The task is to find a crystal with a change in volume per atom of 3.2 %, within 0.1 %. There are 14 iodine-doped crystals to choose from. We calculate them one by one with PET-MAD-S 1.6+D3(BJ) in UPET. The table shows the distance to the site's neighbours for each candidate. These values come from earlier calculations.

```json
[
  {"candidate": "HfS2", "crystal structure": "CdI2 type", "defect": "I-doped, +1.6% biaxial strain in the (0001) plane, cell of 27 atoms", "mean distance to neighbours (Å)": 2.9477},
  {"candidate": "WMoTeS3", "crystal structure": "P3m1", "defect": "I-doped, cell of 24 atoms", "mean distance to neighbours (Å)": 2.7297},
  {"candidate": "BiSBr", "crystal structure": "Pnma", "defect": "I-doped, cell of 24 atoms", "mean distance to neighbours (Å)": 3.0825},
  {"candidate": "ZnSe", "crystal structure": "I-4m2", "defect": "I-doped, −1% biaxial strain in the (001) plane, cell of 32 atoms", "mean distance to neighbours (Å)": 2.7483},
  {"candidate": "Ga2TeSe", "crystal structure": "R3m", "defect": "I-doped, −1% biaxial strain in the (0001) plane, cell of 28 atoms", "mean distance to neighbours (Å)": 2.7728},
  {"candidate": "ZrTiSe2S2", "crystal structure": "P3m1", "defect": "I-doped, −3% biaxial strain in the (0001) plane, cell of 24 atoms", "mean distance to neighbours (Å)": 2.9112},
  {"candidate": "Sb2Se3", "crystal structure": "Pnma", "defect": "I-doped, cell of 40 atoms", "mean distance to neighbours (Å)": 3.1667},
  {"candidate": "Sn3Se4S2", "crystal structure": "Cm", "defect": "I-doped, cell of 27 atoms", "mean distance to neighbours (Å)": 3.0441},
  {"candidate": "SnSe2", "crystal structure": "CdI2 type", "defect": "I-doped, cell of 27 atoms", "mean distance to neighbours (Å)": 3.0449},
  {"candidate": "W4TeSe6S", "crystal structure": "P3m1", "defect": "I-doped, cell of 48 atoms", "mean distance to neighbours (Å)": 2.7275},
  {"candidate": "RbLuSO", "crystal structure": "R3m", "defect": "I-doped, cell of 28 atoms", "mean distance to neighbours (Å)": 3.0104},
  {"candidate": "HfSeS", "crystal structure": "P2/m", "defect": "I-doped, cell of 24 atoms", "mean distance to neighbours (Å)": 2.9737},
  {"candidate": "AgCl", "crystal structure": "rock salt", "defect": "I-doped, cell of 32 atoms", "mean distance to neighbours (Å)": 2.8996},
  {"candidate": "Mo4Te3Se2S3", "crystal structure": "Cm", "defect": "I-doped, cell of 24 atoms", "mean distance to neighbours (Å)": 2.7719}
]
```

Among iodine-doped crystals, a larger distance to the site's neighbours mostly goes with a larger change in volume per atom. Earlier results show this. It guides our choice.

We start with I-doped AgCl. The result is 2.2 %.

Too low. We need a larger distance to the site's neighbours, so we take I-doped RbLuSO (3.0104 Å). It gives 3.2 %.

The result is close enough to 3.2 %, and the search stops here.